The biaxial strain in the (110) plane at which ZnO (zinc blende) reaches a given density

Task: find the biaxial strain in the (110) plane at which ZnO (zinc blende) has a density of 6.21 g/cm³, within 0.01 g/cm³. The runs use LDA in SIESTA. Runs are possible only at -4.5, -3, -1.5 and 0 %.

We begin at 0 % and get 5.98 g/cm³. So far the value is too low. Since stretching a crystal usually lowers its density, we move to -1.5 %. The result is 6.05 g/cm³. A straight line through the last two runs reaches the target at about -4.9 %. The nearest available setting is -4.5 %. It gives 6.21 g/cm³. This is within the tolerance. The search ends.